The goal is a density of 6.67 g/cm³ for LaTaSe4 (Cmc2_1), with a tolerance of 0.02 g/cm³. We vary the pressure and calculate each case with PBE in CP2K. The choice is restricted. Runs are possible at 0, 0.5, 1 and 1.5 GPa, and not at values in between.

At 0 GPa, the starting point, the value comes out as 6.56 g/cm³.
Here the result is too low. Since pressure raises the density, we can tell where to look rather than guess. The next run uses 1 GPa, and it yields 6.72 g/cm³.
A linear estimate from the last two runs puts the target at about 0.69 GPa. The closest setting we can use is 0.5 GPa, and it gives 6.64 g/cm³.
The search ends without a match. The results for 0.5 GPa and 1 GPa bracket 6.67 g/cm³, yet neither falls within the tolerance. We keep 0.5 GPa as the closest, at 6.64 g/cm³. A linear estimate places the target near 0.69 GPa.